Searching crystals that contain indium for a chosen minimum optical phonon frequency

We want to find, among 11 crystals that contain indium, a crystal whose minimum optical phonon frequency is 37.0 cm⁻¹, allowing 4.0 cm⁻¹. The minimum optical phonon frequency is calculated for one candidate after another with PET-OMat-S in UPET.

From earlier calculations we already know the bulk modulus of every candidate. They are collected here.

| candidate | structure | bulk modulus (GPa) |
|---|---|---|
| In6Sb3As2P | P3m1 | 42.09 |
| InAuP2 | P-4m2 | 61.98 |
| In4CuAu | P4/mmm | 53.31 |
| Y3Sc2InN6 | P2/m | 160.36 |
| Ga2InAsP2 | Imm2 | 63.70 |
| Ga2InSbAs2 | Cm | 49.84 |
| ScGaInN3 | Imm2 | 137.10 |
| Al11In | Amm2 | 67.44 |
| Ga3InSb2As2 | P3m1 | 47.72 |
| Y3Al2InN6 | P31m | 122.24 |
| Ga2InBi3 | I-4m2 | 33.41 |

Earlier results for crystals that contain indium show that those with a higher bulk modulus mostly have a higher minimum optical phonon frequency, and this guides the choice.

1. For In4CuAu, the first candidate, the minimum optical phonon frequency is 60.9 cm⁻¹.
2. Too high. The next candidate, Ga2InBi3, has a lower bulk modulus of 33.41 GPa and gives 22.2 cm⁻¹.
3. If we draw a straight line through the last two results, the target falls at a bulk modulus of roughly 41.02 GPa. The closest candidate left is In6Sb3As2P, at 42.09 GPa, which yields 22.9 cm⁻¹.
4. The result falls short of the target. Next comes Ga2InSbAs2, with a higher bulk modulus of 49.84 GPa, and it gives 54.5 cm⁻¹.
5. Treating the last two results as lying on a straight line, we expect the target near a bulk modulus of 45.55 GPa. We take Ga3InSb2As2, whose bulk modulus of 47.72 GPa is closest, and get 35.1 cm⁻¹.

So this is the crystal in question, and no further candidates need to be checked.